# The share of Sn replaced by Cu at which SnO (single layer) reaches a given mean nearest-neighbour distance

For SnO (single layer), the mean nearest-neighbour distance should be 2.2310 Å, within 0.0200 Å. Which share of Sn replaced by Cu gives this? PBEsol calculations in VASP are used to find out. The available settings are 0, 25, 50, 75 and 100 %, and no others.

The first run is at 50 %. It gives 2.0048 Å. Too low, and one run gives no direction. A second run follows at 100 %. It gives 1.9235 Å. The last step made things worse. So the next setting is 25 %, on the opposite side. There we get 2.0390 Å. This moved toward the target, but not far enough. The next run is at 0 %. It gives 2.2276 Å. This is within the tolerance of the target value. We stop here after four runs.